We seek the share of S replaced by Te at which PbS (rock salt) has a Young's modulus of 69.7 GPa (tolerance 0.6 GPa). The Young's modulus is calculated with r2SCAN, using VASP. The available settings are 0, 25, 50, 75 and 100 %. Runs cannot be performed anywhere else.

The first run, at 75 %, gives 68.3 GPa.

Since the result falls short of the target and one run gives no direction, we next try 50 % and obtain 71.3 GPa. Neither 50 % nor 75 % gives a result within the tolerance, although the target of 69.7 GPa lies between them and no setting exists in between. The closest result is that of 75 %, namely 68.3 GPa. A straight line through the two results meets the target at about 63 %.